**Searching crystals of space group Amm2 for a given minimum direct gap**

The question is which of 10 crystals of space group Amm2 has a minimum direct gap of 1.272 eV, within 0.080 eV. I calculated the minimum direct gap with PBE+D3(BJ) in GPAW 26.7.0, one candidate at a time.

Earlier calculations give the following formation energy for the candidates:

```
candidate	formation energy (eV/atom)
MgSnO2	-1.73
MgZn3S4	-1.03
MgSn3O4	-1.57
Zn5CdS6	-0.54
ZnCd2SnO4	-1.05
MgCd3S4	-0.90
MgHg3S4	-0.56
ScB7N8	-0.94
AlGa3Sb2P2	-0.21
MoSiN2F4	-1.82
```

What helps here is that, in earlier results for crystals of space group Amm2, a higher formation energy has mostly come with a smaller minimum direct gap. So the formation energy can guide which one to check.

MoSiN2F4 comes first, at 2.392 eV. That's too high, so next is a crystal with a higher formation energy: MgZn3S4, at −1.03 eV/atom. It gives 2.333 eV. Too high. Moving to a higher formation energy, the next candidate is Zn5CdS6 (−0.54 eV/atom), which gives 1.319 eV. This one meets the target of 1.272 eV, so the search ends here after three runs.